We search for the biaxial strain in the (0001) plane that brings the mean nearest-neighbour distance of Al7Sb2As2P3 (R3m) to 2.4242 Å ± 0.0020 Å. All runs use r2SCAN in VASP. Runs are possible only at -4.5, -3, -1.5 and 0 %.

The first run, at 0 %, gives 2.4373 Å. The value so far is too high. Since stretching a crystal usually moves its atoms apart, the next setting is −3 %. It gives 2.4115 Å.

From a straight line through the last two points, the target lies at about −1.5 %. The run at −1.5 % gives 2.4250 Å. That is close enough to 2.4242 Å. No further runs are needed.